Runs with r2SCAN in the unnamed code search for the biaxial strain in the (111) plane that brings the Drude plasma energy of ReO3 (ReO3 type) to 5.92 eV, within 0.01 eV. Runs are possible only at -3, -2, -1 and 0 %.

Starting at 0 % yields 5.85 eV. Already at an end of the range, the first run gave a value that is too low. That leaves settings on one side only. Next is -2 %, which gives 5.96 eV. Drawing a straight line through the last two results puts the target at about -1.3 %. The run at -1 %, the nearest setting, gives 5.92 eV. Here the search ends, since the result is within the tolerance.

All runs described above are listed below in the order they were made.

| strain (%) | Drude plasma energy (eV) |
|---|---|
| 0 | 5.85 |
| -2 | 5.96 |
| -1 | 5.92 |